At which share of Hg replaced by Cd does the lattice parameter a of CaHg (CsCl type) come to 5.277 Å, within 0.004 Å? Calculations with PBEsol in Quantum ESPRESSO 7.5 are used to answer this. The available settings were limited to 0, 33.3, 66.7 and 100 %.

The search begins at 66.7 %, with a result of 5.303 Å.

The result lies above the target. To find out which way to move, the next run is made at 0 %, which gives 5.261 Å.

Drawing a straight line through the last two results puts the target at about 25 %. Of the available settings, 33.3 % is nearest, and it gives 5.279 Å.

That result lies close enough to 5.277 Å, so no further run is needed.